## Search of crystals of space group P6_3/mmc that contain oxygen for a specified value of formation energy

Calculations with LDA in CP2K are carried out on 11 crystals of space group P6_3/mmc that contain oxygen, one at a time, to find one with a formation energy of −2.81 eV/atom, within 0.08 eV/atom. Each candidate is listed below together with its mean atomic mass, which is already known.

```
candidate	mean atomic mass (u)
YAlO3	32.78
GaCuO2	41.32
YMnO3	38.37
GeO2	34.88
YNiO3	39.12
ScInO3	41.55
ScGaO3	32.54
NaBiO2	65.99
SnO2	50.24
TiO2	26.62
ScAlO3	23.99
```

The selection of candidates is guided by earlier results for crystals of space group P6_3/mmc that contain oxygen, in which a higher mean atomic mass mostly goes with a higher formation energy. Starting with NaBiO2, the result obtained is −1.15 eV/atom. The value lies above the target. The search therefore moves to ScInO3, whose mean atomic mass of 41.55 u is lower, and obtains −2.80 eV/atom. With this result the search is complete after two runs. The crystal matches −2.81 eV/atom within the tolerance.